Among 9 point defects in crystals that contain sulfur, which one has a change in volume per atom of -0.7 % to within 0.1 %? I find out by calculating candidates one by one with PBE+D3(BJ), in GPAW.

The distance to the site's neighbours of each candidate is known from earlier calculations and is listed below.

```
candidate  crystal structure                                                                defect  mean distance to neighbours (Å)
Ga4Se3S                 P3m1    Sb-doped, +2% biaxial strain in the (0001) plane, cell of 32 atoms                             2.60
NbWSe2S2                P3m1                                                                25% Cl                             2.52
ReMo3S8                 Pmm2                                                              6.25% Cl                             2.50
Ga8Se7S                 P3m1                                                              4.76% As                             2.42
In4TeSe2S               P3m1                                             N-doped, cell of 32 atoms                             2.17
Al4TeSe2S               P3m1                                            As-doped, cell of 32 atoms                             2.42
GeSeS                  P-3m1                                            In-doped, cell of 24 atoms                             2.57
PtSnSe3S                P3m1                                            Sb-doped, cell of 24 atoms                             2.86
Mo2TeSe2S               P3m1  Cl-doped, +1.6% biaxial strain in the (0001) plane, cell of 24 atoms                             2.48
```

Earlier results for point defects in crystals that contain sulfur show that those with a larger distance to the site's neighbours mostly have a larger change in volume per atom, and I use this to guide the choice. For N-doped In4TeSe2S, the first candidate, the result is -3.0 %. Too low. I therefore pick In-doped GeSeS, whose distance to the site's neighbours is larger at 2.57 Å, and obtain 0.1 %. On a straight line through the last two results the target lies at a distance to the site's neighbours of about 2.47 Å, so I go to Cl-doped Mo2TeSe2S, which comes nearest among the rest at 2.48 Å. It yields -0.2 %. To bring the value down I take Ga8Se7S with 4.76% As, whose distance to the site's neighbours of 2.42 Å is smaller. It yields -0.7 %. This crystal meets the target of -0.7 %, so the search ends here.